**Selecting among crystals of space group R3m by effective electron mass**

Among 12 crystals of space group R3m, the one with an effective electron mass of 0.26 mₑ, within 0.01 mₑ, was sought by calculating one candidate after another with PBE in GPAW 26.7.0. The crystal structures used here had been relaxed beforehand with PBEsol.

For each candidate, the band gap is already known from previous calculations and is shown below.

```json
[
  {"candidate": "MgZnAl3GaO8", "band gap (eV)": 3.991},
  {"candidate": "Zn3CdSiSnO8", "band gap (eV)": 1.156},
  {"candidate": "ZnSiN2", "band gap (eV)": 0.736},
  {"candidate": "Al3Ga4InAs8", "band gap (eV)": 0.626},
  {"candidate": "ScGaN2", "band gap (eV)": 2.262},
  {"candidate": "SrPbNF", "band gap (eV)": 1.545},
  {"candidate": "CsLiTaNbO6", "band gap (eV)": 2.768},
  {"candidate": "GePbTeS", "band gap (eV)": 0.459},
  {"candidate": "Tl3AsS3", "band gap (eV)": 0.770},
  {"candidate": "ZnBeSe2", "band gap (eV)": 2.351},
  {"candidate": "Mg3CdSiSnO8", "band gap (eV)": 1.953},
  {"candidate": "HfSi2N4", "band gap (eV)": 2.429}
]
```

Among crystals of space group R3m, a larger band gap has mostly gone along with a larger effective electron mass in earlier results, which served as a guide in this search.

The search begins with Mg3CdSiSnO8, which gives an effective electron mass of 0.30 mₑ. To bring the value down, the search moves to a smaller band gap and takes SrPbNF (1.545 eV), which gives 0.27 mₑ. The value is close enough to 0.26 mₑ to identify this crystal as the one sought, after two runs.